# Searching point defects in crystals that contain bismuth for a given change in volume per atom

The task is to find, among 12 point defects in crystals that contain bismuth, one with a change in volume per atom of -1.743 % ± 0.100 %. The candidates are calculated one after another with SevenNet-l3i5+D3(BJ) in SevenNet.

For each candidate, the table lists the distance to the site's neighbours obtained in earlier calculations.

| candidate | crystal structure | defect | mean distance to neighbours (Å) |
|---|---|---|---|
| Bi2SeO2 | I4/mmm | Te-doped, cell of 25 atoms | 3.560 |
| BiSb3Te5Se | R3m | I-doped, cell of 30 atoms | 3.156 |
| BiSb3Se6 | R3m | 4.17% P | 2.704 |
| TaBiO4 | P-1 | Ge-doped, cell of 24 atoms | 2.371 |
| AlInBi2 | P-4m2 | Ga-doped, cell of 32 atoms | 2.752 |
| AlBiO3 | R3c | Ge-doped, cell of 40 atoms | 1.900 |
| Ba3BiN | P6_3/mmc | 16.7% Al | 3.955 |
| BiSb3Te3Se3 | R3m | As-doped, cell of 30 atoms | 2.933 |
| BiSbTe2Se | Pm | 25% I | 3.458 |
| BiSe | P-3m1 | 5.56% Pb | 3.067 |
| BiI | C2/m | Te-doped, cell of 24 atoms | 2.988 |
| Bi3TeSe2 | P-3m1 | 8.33% P | 2.739 |

The choice is guided by a trend seen in earlier results for point defects in crystals that contain bismuth: where the distance to the site's neighbours is larger, the change in volume per atom is mostly larger. The calculation for Bi3TeSe2 with 8.33% P, the first candidate, gives a change in volume per atom of -1.136 %. The last value is too high. Choosing a smaller distance to the site's neighbours leads to BiSb3Se6 with 4.17% P, with a distance to the site's neighbours of 2.704 Å, which gives -0.859 %. With BiSb3Se6 with 4.17% P, the value went in the wrong direction. The distance to the site's neighbours evidently does not decide the result on its own, and the search goes on. A candidate with a smaller distance to the site's neighbours should bring the value down. The next one is Ge-doped TaBiO4, whose distance to the site's neighbours is 2.371 Å, and it gives -1.678 %. Since this value is within the tolerance of the target, the crystal is the one sought, found after three runs.